At which shear strain between [110] and [001] does the mean nearest-neighbour distance of SiGe (zinc blende) reach 2.3869 Å, within 0.0009 Å? Calculations with PBEsol in VASP 6.6.1 are used to find out. Only the settings 0, +1.12, +2.25 and +3.38 % can be computed.

The search begins at 0 %, which gives 2.3983 Å.

A value too high at the extreme setting leaves settings on one side only. Of these, +2.25 % comes next. Its result is 2.3865 Å.

The target was 2.3869 Å. This result is within the tolerance, so no further run is needed.